At which biaxial strain in its plane does the electron affinity of PbO (single layer) reach 2.15 eV? We allow a tolerance of 0.01 eV and find the answer with PBEsol calculations in GPAW 26.7.0. We cannot choose any setting we like here. The only ones we can run are 0, +0.5, +1 and +1.5 %.

The first run, at 0 %, gives 2.07 eV. With +0.5 %, the next run gives 2.11 eV. We chose this setting because the first run, made at one end of the range, gave a value that was too low, which leaves only the settings on one side. If we draw a straight line through the last two results, it meets the target at roughly +1.00 %. We take the closest available setting, +1 %, and get 2.15 eV. This is close enough to the target of 2.15 eV, so the search ends after three runs.